# How the pressure controls the lattice parameter a of Ti2CS2 (I4/mmm)

Using LDA in CP2K, we look for the pressure that brings the lattice parameter a of Ti2CS2 (I4/mmm) to 3.9982 Å, within 0.0010 Å. Keep in mind, though, that runs are possible at 0, 2, 4, 6 and 8 GPa and nowhere in between.

First we try 0 GPa. That gives 4.0050 Å. The value so far is too high, and since pressure usually shortens the lattice parameters, the next setting to try is 2 GPa, which gives 3.9982 Å. That result is within the tolerance, and the search ends.